Which of these 10 crystals of three elements has a longitudinal speed of sound of 5.73 km/s, within 0.10 km/s? I answered this with PBEsol calculations in VASP, one candidate after another. Earlier calculations give the following volume per atom for the candidates:

| candidate | structure | volume per atom (Å³) |
|---|---|---|
| AlGeP | P3m1 | 21.30 |
| Si3PbC4 | P3m1 | 12.07 |
| ZrHf3N4 | C2/m | 11.44 |
| Ti3NbH8 | Pm-3m | 7.16 |
| LaPtBi | half-Heusler | 26.94 |
| ZnNi3C | Pm-3m | 10.32 |
| YRuBi | half-Heusler | 23.68 |
| CoNiPd | I4mm | 11.90 |
| Al4Sb3As | P3m1 | 27.67 |
| ZrTaGe2 | P4/mmm | 18.56 |

For crystals of three elements, earlier results suggest that the longitudinal speed of sound is mostly lower when the volume per atom is larger. I pick the next candidate with this in mind.

I start with YRuBi, which gives 4.00 km/s. Too low, so I move to a smaller volume per atom and pick CoNiPd (11.90 Å³). The result is 5.79 km/s. This crystal meets the target within the tolerance, and I stopped after two runs.